Calculations with MACE-MPA-0+D3(BJ), carried out in MACE for one candidate after another, are used to find which of 14 crystals of space group Pmm2 has a density of 6.092 g/cm³ within 0.200 g/cm³. For every candidate the mean atomic mass is known in advance. The values are given below.

```
candidate,mean atomic mass (u)
Sc3InN4,38
ScPb2BiO6,76
GaB3PN3,22
TaNbO5,51
HfSnPb2O6,81
MgCd2SnO4,54
Al2GaInSb4,91
ScNbPb2O6,65
LiZr2BiS6,59
BeCd2HgSe4,94
GaB3AsN3,27
ZrTiSn2O6,47
MgSn3O4,56
HfTiPb2O6,74
```

Previous results for crystals of space group Pmm2 indicate that a higher mean atomic mass mostly comes with a higher density. Candidates are chosen with this in mind.

A first calculation, for Sc3InN4, yields a density of 4.725 g/cm³.

With the last value too low, MgCd2SnO4 is taken next, as its mean atomic mass (54 u) is higher. The calculation yields 5.665 g/cm³.

The linear estimate from the last two results is a mean atomic mass of about 61 u. Closest to this among those left is LiZr2BiS6 at 59 u, giving 3.845 g/cm³.

With LiZr2BiS6, the result departs from the target rather than approaching it. This shows that the mean atomic mass is not all that matters, and the search continues. Since the value falls short of the target, the search moves to Al2GaInSb4, whose mean atomic mass of 91 u is higher. Its result is 4.993 g/cm³.

Below the target as it is, this result calls for a crystal with a higher mean atomic mass. The choice falls on BeCd2HgSe4, with 94 u, which gives 6.149 g/cm³.

That matches the target of 6.092 g/cm³ within the tolerance, so this is the crystal that was looked for.